Volume per atom of LaBO3 (P2_1/m) as a function of strain along [001] under uniaxial stress

Calculations with PET-MAD-S 1.6 in UPET are used to find the strain along [001] under uniaxial stress at which LaBO3 (P2_1/m) attains a volume per atom of 12.80 Å³, to within 0.01 Å³. Calculations are available only at the settings -2, -1, 0, +1 and +2 %.

A first calculation at -1 % yields 12.74 Å³. The value obtained so far is too low. Since stretching a crystal usually gives it more volume, the next run uses +1 %, which gives 12.88 Å³. The last two runs, joined by a straight line, point to roughly -0.1 %. At 0 %, the closest setting that can be used, the result is 12.80 Å³. With the result inside the tolerance, the search is complete after three runs.